At which share of O replaced by Se does the mean nearest-neighbour distance of CaO (rock salt) come to 2.56 Å, within 0.03 Å? This was determined from PET-OMAD-S calculations in UPET. Apart from 0, 25, 50, 75 and 100 %, no settings are accessible to the runs.

The first run, at 75 %, gives 2.84 Å. Because the value lies above the target and the direction is unknown after one run, a run at 25 % followed. It gives 2.58 Å. The target of 2.56 Å is thus met within tolerance, and the search stops here.